Which of 13 crystals that contain arsenic has a formation energy of -1.19 eV/atom, within 0.06 eV/atom? The formation energy is calculated with PBE in the unnamed code, one candidate at a time.

The mean atomic mass of each candidate is already known and is listed below.

```
candidate,structure,mean atomic mass (u)
Ga4In4AsP7,Pm,64.4
Cd4Cu4AsP3,P-43m,72.6
Mn3Ru3AsP2,P-62m,67.2
Al2Sb2AsP3,Amm2,58.2
AlIn2As2N,Imm2,70.1
AlIn5Sb4AsN,Pm,98.1
SbAsO4,Pnna,43.4
AlGaAsN,R3m,46.4
Ga2AsP,Cm,61.3
Li4Mn3FeAs4O16,Pm,28.7
Al2In4SbAs3P2,P1,76.8
Ta2NbAsO10,Pm,49.3
In2SbAs,P-4m2,106.6
```

Among crystals that contain arsenic, those with a higher mean atomic mass have mostly been found to have a higher formation energy as well. The choice is guided accordingly. The first candidate is AlGaAsN, and its formation energy comes out as -0.20 eV/atom. Too high a value calls for a lower mean atomic mass, and Li4Mn3FeAs4O16, with 28.7 u, is calculated next, yielding -1.51 eV/atom. Since the result is too low, a higher mean atomic mass is required. The candidate SbAsO4 (43.4 u) gives -1.19 eV/atom. This is the crystal that was sought, and the search ends after three runs.